### Matching a wanted effective hole mass within crystals of three elements

Search over 13 crystals of three elements for an effective hole mass of 1.34 mₑ, within 0.05 mₑ. One LDA (VWN) calculation per candidate, run in FLEUR. Before the calculations, each structure was relaxed using PBEsol. From earlier calculations, the minimum direct gap of each candidate is known:

| candidate | structure | minimum direct gap (eV) |
|---|---|---|
| ScInN2 | R-3m | 2.5 |
| MgGeO2 | R-3m | 1.4 |
| Li6SeS2 | I4/mmm | 3.3 |
| Sc3InN4 | R-3m | 1.6 |
| CsKBr2 | P-3m1 | 4.0 |
| ScAl5N6 | C2/m | 3.1 |
| Zr3Ge3N8 | R-3m | 1.4 |
| Zn2TeSe | P3m1 | 0.4 |
| YTaO4 | P-4m2 | 2.8 |
| KNaSe | P4/nmm | 2.0 |
| ScInN2 | I4_1/amd | 1.7 |
| CsPbBr3 | cubic perovskite | 1.4 |
| Na3AuO | Pm-3m | 1.0 |

Earlier results for crystals of three elements show that those with a larger minimum direct gap mostly have a larger effective hole mass. This guides the choice of the next candidate. Starting with ScAl5N6: 0.56 mₑ. Below target. Next is CsKBr2, with a larger minimum direct gap of 4.0 eV: 1.34 mₑ. The result is close enough to 1.34 mₑ, and the search ends with this crystal.